We search 10 point defects in crystals that contain selenium for one with a change in volume per atom of −4.08 %. A deviation of up to 0.30 % is accepted. Each candidate is calculated in turn with LDA in CP2K.

Earlier calculations give the distance to the site's neighbours of each candidate. The table lists them.

| candidate | crystal structure | defect | mean distance to neighbours (Å) |
|---|---|---|---|
| Sn2Te2SeS | P3m1 | 12.5% Bi | 2.8142 |
| Se | P3_221 | 11.1% P | 2.3119 |
| MoSnSe2S2 | P3m1 | Sb-doped, cell of 24 atoms | 2.7970 |
| TiMoSe2S2 | P3m1 | Cl-doped, cell of 24 atoms | 2.4693 |
| Cd4Se3S | Pm | 16.7% As | 2.5602 |
| Mo2Se3S | P3m1 | P-doped, cell of 24 atoms | 2.4015 |
| Mo4Te2SeS5 | P3m1 | 25% Bi | 2.6995 |
| GeBi2Te2Se2 | R3m | I-doped, cell of 28 atoms | 3.2494 |
| Mo4Se5S3 | P3m1 | 20% P | 2.4167 |
| K4TeSe | R-3m | 14.3% I | 3.5617 |

For point defects in crystals that contain selenium, earlier results link distance to the site's neighbours and change in volume per atom. When the distance to the site's neighbours is larger, the change in volume per atom is mostly larger as well. This guides the search. First, I-doped GeBi2Te2Se2 is calculated. Its change in volume per atom is 2.05 %. This result is too high. A crystal with a smaller distance to the site's neighbours is tried next. That is Cd4Se3S with 16.7% As, with a distance to the site's neighbours of 2.5602 Å. It gives −0.44 %. The value is too high. We therefore choose a crystal with a smaller distance to the site's neighbours. That crystal is Se with 11.1% P, with 2.3119 Å. It gives −3.95 %. This value is close enough to −4.08 %. The search is complete after three runs.